The question addressed here is the share of Ni replaced by Co needed for the density of Ni3AuSn4 (P2/m) to reach 9.93 g/cm³ within 0.01 g/cm³. It is answered by PBEsol calculations run in GPAW. Calculations are available only at 0, 33.3, 66.7 and 100 %.

The search starts at 66.7 %, where the result is 9.88 g/cm³. The value falls short of the target, but one run alone does not reveal the direction to go. A second run at 33.3 % gives 9.83 g/cm³.

Since the step took the result further from the target, the next run goes the opposite way, to 100 %. The result is 9.93 g/cm³. The result is close enough to 9.93 g/cm³ to lie within the tolerance, so the search stops here.